Calculations with LDA in VASP 6.6.1 locate the biaxial strain in the (001) plane at which the volume per atom of YNiSb (half-Heusler) comes to 20.276 Å³, accepting a deviation of 0.050 Å³. We compute this quantity only at -1.6, -0.8, 0, +0.8 and +1.6 %.

At 0 %, the calculation yields 20.037 Å³. The value so far is too low. Since stretching a crystal usually gives it more volume, the next run uses +1.6 %, which gives 20.541 Å³. A linear estimate from the last two runs puts the target near +0.76 %, so we run at +0.8 %, the closest available setting, and obtain 20.288 Å³. This result lies within the tolerance, and the search ends.